Which of 10 crystals of three elements has a bulk modulus of 26.07 GPa, within 3.00 GPa? We calculate the bulk modulus with PET-MAD-S 1.6+D3(BJ) in UPET, one candidate at a time. Before we start, it helps to look at the volume per atom of each candidate, which is known from earlier calculations.

```
candidate  structure  volume per atom (Å³)
In6As5P         P3m1                27.537
ZrSn3Se8       P-3m1                26.022
CaHfS3           R32                23.074
W3Se2S4           Cm                18.700
Zn3BeS4         P3m1                18.030
HfTiI8            P2                38.606
Ga4Te3Se       P-6m2                28.745
YSbI6             R3                41.747
Zr2Br3Cl5         P1                29.404
Cd3Hg2Te5        R3m                34.651
```

When we look at earlier results for crystals of three elements, a larger volume per atom tends to go with a lower bulk modulus. That gives us a sensible way to choose.

Starting with ZrSn3Se8, we get a bulk modulus of 35.69 GPa. We are above the target, so we go to Ga4Te3Se, whose volume per atom of 28.745 Å³ is larger. This gives 27.78 GPa. This crystal matches the target closely enough, and the search is complete.